### Selecting among crystals of space group R3m that contain antimony by maximum zone-centre phonon frequency without LO shift

Which of 9 crystals of space group R3m that contain antimony has a maximum zone-centre phonon frequency without LO shift of 207 cm⁻¹, within 6 cm⁻¹? The candidates were calculated one at a time with PBEsol in SIESTA to answer this. The following table gives the known mean atomic mass of each candidate.

| candidate | mean atomic mass (u) |
|---|---|
| CuSnSb2 | 106.44 |
| Al2SbAs | 62.66 |
| TlSbPBr | 109.25 |
| GaSbAs2 | 85.33 |
| GaInSbAs | 95.31 |
| GaAlSb2 | 85.06 |
| AlSbP2 | 52.67 |
| PdSnSb2 | 117.16 |
| GaInBiSb | 128.82 |

Since earlier results for crystals of space group R3m that contain antimony mostly pair a higher mean atomic mass with a lower maximum zone-centre phonon frequency without LO shift, candidates were chosen with this in mind. The first calculation, for GaInSbAs, gives a maximum zone-centre phonon frequency without LO shift of 243 cm⁻¹. To bring the value down, the search moves to a higher mean atomic mass and takes TlSbPBr (109.25 u), which gives 282 cm⁻¹. Against the expected trend, the result for TlSbPBr lies further from the target, a sign that more than the mean atomic mass matters. The search proceeds. Since the result lies above the target, the next candidate has a higher mean atomic mass. It is GaInBiSb, at 128.82 u, and it gives 194 cm⁻¹. A linear estimate based on the last two results suggests a mean atomic mass of about 125.93 u. The nearest remaining candidate is PdSnSb2, at 117.16 u, with a result of 208 cm⁻¹. The value is close enough to 207 cm⁻¹ to identify this crystal as the one sought, after four runs.